# Screening crystals that contain selenium for a target band gap

Among 11 crystals that contain selenium, which one has a band gap of 1.59 eV, to within 0.06 eV? Candidates are calculated one after the other with WC in Quantum ESPRESSO. Prior to these calculations, all structures were relaxed with PBEsol. The following table lists the candidates and their known mean atomic mass.

| candidate | mean atomic mass (u) |
|---|---|
| Hg5Se2S3 (R-3m) | 125.71 |
| SnPb3Se4 (R3m) | 132.02 |
| GeSb2Te3Se (Imm2) | 111.13 |
| Li2TaVSe6 (R3) | 71.96 |
| Cd4Te3Se (Pm) | 113.93 |
| In2HgSe4 (I-4) | 106.59 |
| Hg4TeSe2S (P-42m) | 140.00 |
| Zn2SeS (Cm) | 60.45 |
| ZrSnSe2S2 (C2) | 72.00 |
| Hg5Se4S (R3m) | 135.09 |
| Na4Mg2SeS3 (Fmm2) | 31.57 |

In earlier results for crystals that contain selenium, those with a higher mean atomic mass have mostly shown a smaller band gap. The search makes use of this relation when selecting candidates.

Hg5Se2S3 is taken as the first candidate. The calculated band gap is 0.00 eV. Being below the target, this result points to a crystal with a lower mean atomic mass. Li2TaVSe6, whose mean atomic mass is 71.96 u, gives 0.30 eV. The value lies below the target. The search therefore moves to Na4Mg2SeS3, whose mean atomic mass of 31.57 u is lower, and obtains 2.57 eV. A straight line through the last two results places the target at a mean atomic mass of about 49.01 u. Of the remaining candidates, Zn2SeS comes closest, at 60.45 u, and gives 1.56 eV. This crystal meets the criterion, and no further candidates need to be examined.